This search uses TASK in GPAW to calculate the effective electron mass of 12 crystals of two elements, one at a time, until one comes to 0.32 mₑ within 0.01 mₑ. The structures used here had been relaxed beforehand with a different method, r2SCAN. Each candidate's band gap is available from earlier work, summarised here:

```json
[
  {"candidate": "Cs3Sb", "structure": "P6_3/mmc", "band gap (eV)": 1.97},
  {"candidate": "GaN", "structure": "wurtzite", "band gap (eV)": 3.09},
  {"candidate": "BP", "structure": "wurtzite", "band gap (eV)": 1.29},
  {"candidate": "ZnP2", "structure": "P2_1/c", "band gap (eV)": 1.34},
  {"candidate": "InN", "structure": "wurtzite", "band gap (eV)": 0.47},
  {"candidate": "CdP2", "structure": "P2_1/c", "band gap (eV)": 1.21},
  {"candidate": "AlN", "structure": "wurtzite", "band gap (eV)": 5.87},
  {"candidate": "SiO2", "structure": "P6_422", "band gap (eV)": 8.70},
  {"candidate": "TlCl", "structure": "rock salt", "band gap (eV)": 4.25},
  {"candidate": "Na3Sb", "structure": "P6_3/mmc", "band gap (eV)": 2.20},
  {"candidate": "BP", "structure": "zinc blende", "band gap (eV)": 1.49},
  {"candidate": "BSb", "structure": "zinc blende", "band gap (eV)": 1.11}
]
```

Among crystals of two elements, a larger band gap has mostly gone with a larger effective electron mass in earlier results. That is used here to pick candidates.

Candidate one is GaN, and it gives 0.20 mₑ.

Too low, so the next pick has a larger band gap. That is AlN, at 5.87 eV, and it comes out at 0.32 mₑ.

That matches 0.32 mₑ closely enough, so this crystal is the one.